Problem: find the pressure for which the minimum direct gap of ZnSiN2 (P3m1) equals 0.84 eV within a tolerance of 0.01 eV. Calculations use PBE in VASP 6.6.1. Consider only 0, 3, 6 and 9 GPa, since runs at any other setting are not possible here.

A first calculation at 0 GPa gives 0.61 eV. At the outermost setting the value is too low. The remaining candidates all lie on one side, and the next is 3 GPa. This run gives 0.69 eV. A straight line through the last two runs reaches the target at about 8.6 GPa. The nearest available setting is 9 GPa, which gives 0.84 eV. This meets the target of 0.84 eV within the tolerance. The search ends after three runs.